**Screening crystals that contain silver by formation energy**

Among 11 crystals that contain silver, we look for one with a formation energy of 0.2354 eV/atom, to within 0.0500 eV/atom. Candidates are calculated one after another with LDA in Quantum ESPRESSO.

Before the search, the mean nearest-neighbour distance of each candidate is known from previous calculations, as listed below.

| candidate | structure | mean nearest-neighbour distance (Å) |
|---|---|---|
| Ag3Hg | Cu3Au type | 2.879 |
| La2Hf3Ag2O10 | I4/mmm | 2.070 |
| AgAuSb2 | Cmmm | 2.905 |
| AgPd3 | Cu3Au type | 2.744 |
| LiAgO | P6_3/mmc | 2.067 |
| Cu5AgCl6 | P3m1 | 2.247 |
| Ag3Sb | Pmm2 | 2.861 |
| LiAgS | Cmcm | 2.369 |
| AgMo3 | Cu3Au type | 2.772 |
| YInAg4 | F-43m | 2.862 |
| ScAgSn | half-Heusler | 2.746 |

Among crystals that contain silver, a larger mean nearest-neighbour distance mostly goes with a higher formation energy, as earlier results show. The search uses this to pick candidates.

First comes Ag3Hg, whose formation energy is −0.0234 eV/atom. The result is too low. With a larger mean nearest-neighbour distance of 2.905 Å, AgAuSb2 is next and gives 0.2379 eV/atom. This crystal is the one sought, and the search ends.